## Locating the strain along [11-20] under uniaxial stress that sets the volume per atom of LaAlO3 (R-3c)

The question was at which strain along [11-20] under uniaxial stress the volume per atom of LaAlO3 (R-3c) comes to 10.83 Å³, within 0.01 Å³. We answered it with PBEsol calculations in the unnamed plane-wave code. Only the settings 0, +0.75, +1.5 and +2.25 % can be computed.

The starting point was +2.25 %, which gave 10.92 Å³. So far the result is too high. It is known that stretching a crystal usually gives it more volume. The search therefore moves to +0.75 %. There the value is 10.83 Å³. This lies within the tolerance of the target value. No further runs are needed.